Question: which share of Sn replaced by Ge brings the lattice parameter a of MgSn5O6 (single layer) to 5.12 Å, within 0.01 Å? Method: r2SCAN in the unnamed code. The settings that can be computed are 0, 20, 60, 80 and 100 %.

Starting at 80 % gives a value of 5.17 Å.

This is too high. One run does not show which way to go, so a second run is made at 100 %. It gives 5.12 Å. This is within the tolerance of the target. The search ends.